Searching crystals of space group I-4m2 for a chosen maximum zone-centre phonon frequency without LO shift

The question is which of 14 crystals of space group I-4m2 has a maximum zone-centre phonon frequency without LO shift of 633.6 cm⁻¹, within 20.0 cm⁻¹. We calculate the maximum zone-centre phonon frequency without LO shift one candidate at a time, with PBE in CP2K. The following table lists the volume per atom for each candidate, taken from earlier calculations.

```json
[
  {"candidate": "Si4SnC5", "volume per atom (Å³)": 11.6},
  {"candidate": "AlIn2P3", "volume per atom (Å³)": 24.6},
  {"candidate": "YGeSbS4", "volume per atom (Å³)": 24.0},
  {"candidate": "Al2InSb3", "volume per atom (Å³)": 32.3},
  {"candidate": "PdPtSi", "volume per atom (Å³)": 15.8},
  {"candidate": "YTaSi2O8", "volume per atom (Å³)": 11.2},
  {"candidate": "SnSiO4", "volume per atom (Å³)": 11.6},
  {"candidate": "AlIn2As3", "volume per atom (Å³)": 27.6},
  {"candidate": "Li2YInO4", "volume per atom (Å³)": 12.2},
  {"candidate": "Si3GeSn2", "volume per atom (Å³)": 26.0},
  {"candidate": "AlIn2N3", "volume per atom (Å³)": 14.2},
  {"candidate": "Al2GaSb3", "volume per atom (Å³)": 30.4},
  {"candidate": "Al2InBi3", "volume per atom (Å³)": 35.5},
  {"candidate": "AlIn2Sb3", "volume per atom (Å³)": 34.6}
]
```

We are guided by earlier results for crystals of space group I-4m2, in which those with a larger volume per atom mostly show a lower maximum zone-centre phonon frequency without LO shift.

Our first choice is YGeSbS4. The result is 248.1 cm⁻¹. The result falls short of the target. Next comes YTaSi2O8, with a smaller volume per atom of 11.2 Å³, and it gives 1027.0 cm⁻¹. Treating the last two results as lying on a straight line, we expect the target near a volume per atom of 17.7 Å³. We take PdPtSi, whose volume per atom of 15.8 Å³ is closest, and get 318.3 cm⁻¹. The straight line through the two most recent results meets the target at a volume per atom near 13.8 Å³. So AlIn2N3 is next, at 14.2 Å³, and it gives 627.8 cm⁻¹. This is the crystal we were looking for, and the search ends here.